Using VASP 6.6.1 with PBE, I looked for the biaxial strain in the (0001) plane at which the in-plane stress of YBe2N2Cl (P-6m2) came to -3.012 GPa, allowing a deviation of 0.500 GPa. The set of settings open to calculation was -1.6, -0.8, +0.8 and +1.6 %, and nothing else.

The first run, at -1.6 %, gave -5.712 GPa. Since more stretching needs more tensile stress and the current value was too low, the next run went to -0.8 %. That run gave -2.758 GPa. That matched the target of -3.012 GPa within the tolerance, so I stopped.